A scan over the pressure to reach a wanted lattice parameter a for Si3C (P3m1)

For Si3C (P3m1), we look for the pressure at which the lattice parameter a comes to 3.3107 Å within 0.0060 Å. All runs use PBEsol and are done in VASP 6.6.1. Runs can be done at 0, 1.5, 3, 4.5 and 6 GPa, but not at any setting in between or beyond.

At 1.5 GPa, the first result is 3.3372 Å.

Physics helps here: pressure usually shortens the lattice parameters. As the current value is too high, we move to 3 GPa. The result is 3.3148 Å.

That falls close enough to 3.3107 Å, and the search is done.